The question here is which of 11 crystals that contain tantalum has a density of 4.37 g/cm³, within 0.30 g/cm³. The density is calculated with optB88-vdW in SIESTA, one candidate at a time.

The candidates and their known mean atomic mass are these:

| candidate | mean atomic mass (u) |
|---|---|
| Ba2TaBiO6 (R-3) | 76 |
| K2SrTa2O7 (I4/mmm) | 53 |
| TaAg (P4/nmm) | 144 |
| Na2TaNbO6 (P4/mmm) | 42 |
| HfTaC2 (P-6m2) | 96 |
| Ta3W5 (Pmmm) | 183 |
| Ti2TaNbO8 (Immm) | 41 |
| Li5TaO5 (C2/m) | 27 |
| TaNbN2 (Imm2) | 75 |
| TaS2 (R-3m) | 82 |
| ScTaO4 (Cmmm) | 48 |

The choice is guided by a trend seen in earlier results for crystals that contain tantalum: a higher mean atomic mass mostly comes with a higher density.

A first calculation for Ba2TaBiO6 yields a density of 7.81 g/cm³.

This is too high, so we turn to a crystal with a lower mean atomic mass: Na2TaNbO6, with 42 u. It gives 5.52 g/cm³.

Being above the target, this points to a lower mean atomic mass, so we try Li5TaO5 at 27 u. It yields 4.47 g/cm³.

This is the crystal that was sought, so the search ends here.